The aim was to find the strain along [11-20] under uniaxial stress at which the volume per atom of Ir3Ru4 (P3m1) reached 14.159 Å³, within 0.004 Å³. This was determined by calculations with CHGNet 0.3.0 in the chgnet package. Only the settings -1.5, -0.75, 0, +0.75 and +1.5 % were open to calculation.

Starting at -0.75 %, the calculation returned 14.181 Å³.

The value so far was too high. Since stretching a crystal usually gives it more volume, the next run used -1.5 %, which gave 14.161 Å³. The result lay within the tolerance around the target of 14.159 Å³, so no further run was made.